Which of 11 crystals of space group R-3c that contain oxygen reaches a maximum zone-centre phonon frequency without LO shift of 649.03 cm⁻¹, within 30.00 cm⁻¹? We answer by computing candidates in turn with MACE-MPA-0 in MACE.

Previous calculations provide the volume per atom for all candidates. The table below collects them.

| candidate | volume per atom (Å³) |
|---|---|
| YTiO3 | 11.8 |
| CdGeO3 | 10.8 |
| LuAlO3 | 10.0 |
| CdPbO3 | 15.0 |
| LiTaO3 | 11.0 |
| GaBiO3 | 12.1 |
| YFeO3 | 11.8 |
| MnCO3 | 11.0 |
| FeBO3 | 9.3 |
| LuScO3 | 13.5 |
| ZnCO3 | 9.9 |

Among crystals of space group R-3c that contain oxygen, those with a larger volume per atom mostly have a lower maximum zone-centre phonon frequency without LO shift, according to earlier results. The search uses this trend. Our first candidate, ZnCO3, yields 1361.98 cm⁻¹. This exceeds the target. The next candidate has a larger volume per atom. We choose CdPbO3, with 15.0 Å³, which yields 529.91 cm⁻¹. This falls short of the target. The next candidate has a smaller volume per atom. We choose GaBiO3, with 12.1 Å³, which yields 630.56 cm⁻¹. The search is complete after three runs, as this crystal meets the target within the tolerance.